The task is to find, among 13 crystals of the CsCl type, one whose maximum zone-centre phonon frequency without LO shift is 284.1 cm⁻¹ to within 6.0 cm⁻¹. Each candidate is calculated in turn with LDA in GPAW.

Before the search, we gather the volume per atom of each candidate from earlier calculations into a table.

\begin{tabular}{lr}
\hline
candidate & volume per atom (Å³) \\
\hline
HfZn & 16.70 \\
MnAu & 14.97 \\
CuPd & 12.63 \\
ScAg & 18.60 \\
ZnNi & 11.02 \\
ScAl & 18.09 \\
MgSc & 21.61 \\
TiFe & 12.04 \\
AlNi & 11.39 \\
CoSi & 10.23 \\
SrTl & 30.88 \\
YZn & 20.91 \\
AlRu & 12.91 \\
\hline
\end{tabular}

Since earlier results for crystals of the CsCl type show the maximum zone-centre phonon frequency without LO shift mostly falling as the volume per atom rises, we choose candidates with this in mind.

Our first choice is MgSc, which gives 271.9 cm⁻¹.

Too low. We therefore choose YZn, whose volume per atom is smaller (20.91 Å³), and find 152.5 cm⁻¹.

The value for YZn is further from the target than before. This shows that the volume per atom alone does not fix the result, and the search continues. Since the value is too low, we look for a smaller volume per atom. CoSi, at 10.23 Å³, gives 284.4 cm⁻¹.

That matches the target of 284.1 cm⁻¹, and the search is complete.